Using revTPSS in VASP, we search for the biaxial strain in the (001) plane at which the mean nearest-neighbour distance of Ti4Nb3Al9 (P4/mmm) equals 2.7314 Å within 0.0060 Å. The available runs cover -3, -2, -1 and 0 %, and no other settings.

We start at 0 % and get 2.8053 Å. So far the value is too high. Since stretching a crystal usually moves its atoms apart, the next run uses -1 %, which gives 2.7772 Å. From a straight line through the last two points, the target should lie near -2.6 %. The closest setting we can use is -3 %, and there the result is 2.7199 Å. We know the target lies between the results at -3 % and -1 %. So we calculate at -2 %, between these two, and obtain 2.7489 Å. The target of 2.7314 Å sits between the results for -3 % and -2 %, but no setting lies between these two, and neither result is within the tolerance. The closest is -3 %, with 2.7199 Å. A straight line through both results hits the target at about -2.6 %.

All runs so far are summarised below, listed in the order in which they were made.

| strain (%) | mean nearest-neighbour distance (Å) |
|---|---|
| 0 | 2.8053 |
| -1 | 2.7772 |
| -3 | 2.7199 |
| -2 | 2.7489 |